**Selecting from films that contain lanthanum a crystal with a wanted surface energy**

Find, among 11 films that contain lanthanum, one with a surface energy of 0.67 J/m² within 0.03 J/m². Each candidate is calculated in turn with r2SCAN in the unnamed code. Start from mean nearest-neighbour distance, known for each candidate from earlier calculations.

| candidate | crystal structure | film | mean nearest-neighbour distance (Å) |
|---|---|---|---|
| LaCoSi(100) | P4/nmm | 6.0 Å | 2.4684 |
| La2InNi2(100) | P4/mbm | 3.8 Å | 2.5149 |
| LaSi(010) | Pnma | 5.9 Å | 2.7655 |
| La2SbTe3(100) | P4/nmm | 8.8 Å | 3.1205 |
| LaPd2Sb2(100) | P4/nmm | 4.6 Å | 2.7362 |
| La3Pb7(100) | Cmmm | 9.5 Å | 3.2663 |
| LaInCu2(110) | Heusler | 9.6 Å | 2.7696 |
| LaNiSi(100) | I4_1md | 4.2 Å | 2.4575 |
| LaBiTeO2(100) | I4mm | 6.1 Å | 2.4482 |
| La3ScGe3(11-20) | P-6m2 | 4.7 Å | 2.8323 |
| LaCuAuGe2(100) | I-4m2 | 10.7 Å | 2.6453 |

Earlier results for films that contain lanthanum show mean nearest-neighbour distance and surface energy mostly moving in opposite directions: a larger mean nearest-neighbour distance, a lower surface energy. The next candidate is chosen accordingly.

1. First, LaCuAuGe2(100). Its surface energy comes out as 1.24 J/m².
2. This is too high, so a crystal with a larger mean nearest-neighbour distance comes next: La3Pb7(100), with a mean nearest-neighbour distance of 3.2663 Å. It gives 0.67 J/m².

The search ends at La3Pb7(100), which gives 0.67 J/m², after two runs.